# Locating the target ionisation energy in a screen of sheets that contain molybdenum

This report tracks a search among 8 sheets that contain molybdenum for an ionisation energy of 5.00 eV within 0.04 eV, using r2SCAN+rVV10 in VASP 6.6.1, one candidate per run. All calculations use structures relaxed with PBE+D3(BJ).

Known band gap of the candidates, from earlier calculations:

| candidate | form | band gap (eV) |
|---|---|---|
| WMoSe4 | 3 layers | 1.09 |
| MoSe2 | turned 180°, Se over a hollow | 1.29 |
| MoS2 | parallel, S over S | 1.67 |
| MoTe2 | turned 180°, Te over a hollow | 1.14 |
| MoSeS | single layer | 1.78 |
| Mo2Se3S | 2 layers | 1.11 |
| WMoO4 | single layer | 1.25 |
| WMoS4 | single layer | 1.92 |

In earlier results for sheets that contain molybdenum, the ionisation energy is mostly higher where the band gap is larger. This is used to pick candidates.

WMoS4 comes first and gives 6.03 eV. The result is above the target, so the next candidate has a smaller band gap. MoSe2, at 1.29 eV, gives 5.30 eV. Too high. We move to a smaller band gap and take MoTe2 (1.14 eV), which gives 5.00 eV. That matches the target of 5.00 eV, so this crystal is the one sought. The search ends after three runs.